**Finding the strain along [001] under uniaxial stress at which ZnS (zinc blende) reaches a target birefringence**

Calculations with PBEsol in the unnamed plane-wave code are used to find the strain along [001] under uniaxial stress at which the birefringence of ZnS (zinc blende) equals 0.0119 to within 0.0020. Within this work, runs are possible at -2, -1, 0, +1 and +2 % and at no other settings.

With +2 % as the first setting, the result is 0.0222. A value that is too high at an end of the range leaves just one direction to go. So the search moves to +1 %. This run gives 0.0113. With this value inside the tolerance, the search is complete after two runs. An interpolation between the runs puts exactly 0.0119 at about +1.06 %.